# Screening crystals of space group Pmm2 that contain sulfur for a target lattice parameter c

Which of 12 crystals of space group Pmm2 that contain sulfur has a lattice parameter c of 5.643 Å, within 0.070 Å? To find out, the lattice parameter c is calculated with PET-OMat-S+D3(BJ) in UPET 0.3.1, one candidate at a time.

The mean atomic masses of all candidates are known from the start:

| candidate | mean atomic mass (u) |
|---|---|
| Mo2SeS3 | 61.18 |
| Cd2Hg2Te2SeS | 124.03 |
| YAgTeS | 89.11 |
| ZnCd3SeS3 | 72.22 |
| W3MoS8 | 75.33 |
| ScAgTeS | 78.12 |
| WMo3S8 | 60.68 |
| W3MoSe4S4 | 90.97 |
| ZnHgTeS | 106.41 |
| AlAuSeS | 83.75 |
| W2Se3S | 106.11 |
| Cd4Te3S | 108.06 |

Among crystals of space group Pmm2 that contain sulfur, a higher mean atomic mass has mostly gone with a larger lattice parameter c in earlier results, and the search uses this to pick candidates.

1. For W3MoSe4S4, the first candidate, the result is 5.562 Å.
2. The result is too low. Aiming higher, we pick a candidate with a higher mean atomic mass, namely W2Se3S with 106.11 u, and obtain 5.619 Å.

That matches the target of 5.643 Å within the tolerance, so the search ends with this crystal.